The target is an effective hole mass of 0.410 mₑ, with a tolerance of 0.040 mₑ. There are 16 crystals that contain gallium to choose from. We calculate them one at a time, with SCAN+rVV10 in VASP 6.6.1.

Earlier calculations give the band gap of each candidate. The table below lists these values.

| candidate | structure | band gap (eV) |
|---|---|---|
| GaBiSO6 | P312 | 2.73 |
| AlGaInP3 | P3m1 | 1.46 |
| AlGaTe5 | I-4 | 1.39 |
| AlGaIn4N6 | P3m1 | 0.54 |
| GaBN2 | P-4m2 | 3.57 |
| AlGaPN | Pmc2_1 | 0.51 |
| GaBiTeO6 | P312 | 2.65 |
| GaBiSeO6 | P312 | 1.87 |
| MgGaInS4 | R3m | 1.23 |
| Ga4SbAs2P | P-42m | 0.36 |
| AlGaTlP3 | P3m1 | 0.84 |
| LaYGa2O6 | R32 | 4.55 |
| GaWBiO6 | P312 | 1.84 |
| AlGaBP3 | P3m1 | 1.26 |
| AgGaS2 | P3m1 | 1.14 |
| GaN | wurtzite | 2.24 |

We can use earlier results for crystals that contain gallium. In these, a larger band gap usually comes with a larger effective hole mass. So the band gap helps us choose.

Let us begin with GaBN2. Its effective hole mass is 0.529 mₑ. This result is too high. So we pick a crystal with a smaller band gap. We choose GaBiSO6, whose band gap is 2.73 eV. It gives 0.600 mₑ. Here the rule of thumb fails. GaBiSO6 moved us away from the target. The band gap does not explain everything. We continue. To bring the value down, a crystal with a smaller band gap is needed. GaN, with a band gap of 2.24 eV, gives 0.420 mₑ. That is a match. The crystal meets the target of 0.410 mₑ, and the search ends after three runs.